A crystal with a volume per atom of 35.6 Å³, to within 0.8 Å³, is to be found among 13 crystals of space group P6/mmm. Each candidate is calculated in turn with PBE in VASP 6.6.1.

Known values of the mean atomic mass for the candidates are given in the following table.

\begin{tabular}{lr}
\hline
candidate & mean atomic mass (u) \\
\hline
SmAl3Pd2 & 74.0 \\
Bi2Te5 & 150.9 \\
Mg2ZnSe2S & 50.7 \\
ScCr2 & 49.6 \\
La2Ta & 152.9 \\
LiPb2 & 140.4 \\
Cu3Sb2 & 86.8 \\
Ta2As5 & 105.2 \\
OsC3 & 56.6 \\
Bi2Te & 181.9 \\
Nb2SiO & 57.5 \\
EuMoN2 & 69.0 \\
Sr2HfF3 & 68.5 \\
\hline
\end{tabular}

Earlier results for crystals of space group P6/mmm show that those with a higher mean atomic mass mostly have a larger volume per atom. This was used to guide the choice of candidates.

Mg2ZnSe2S is calculated first. A volume per atom of 33.2 Å³ is obtained.

A crystal with a higher mean atomic mass is required, as the last value is too low. Nb2SiO, whose mean atomic mass is 57.5 u, yields 15.9 Å³.

Contrary to the rule of thumb, Nb2SiO lies further from the target. The mean atomic mass alone therefore does not decide the result, and the search goes on. Since the value is too low, a candidate with a higher mean atomic mass is chosen. LiPb2 (140.4 u) gives 29.8 Å³.

The straight line through the two latest results indicates a mean atomic mass of about 175.0 u. Among those left, Bi2Te, at 181.9 u, is nearest. It yields 53.1 Å³.

A straight line through the last two results puts the target at a mean atomic mass of about 150.7 u. Of the remaining candidates, Bi2Te5 comes closest (150.9 u), and it gives 36.0 Å³.

The target of 35.6 Å³ is matched within the tolerance by this crystal, and the search was closed after five runs.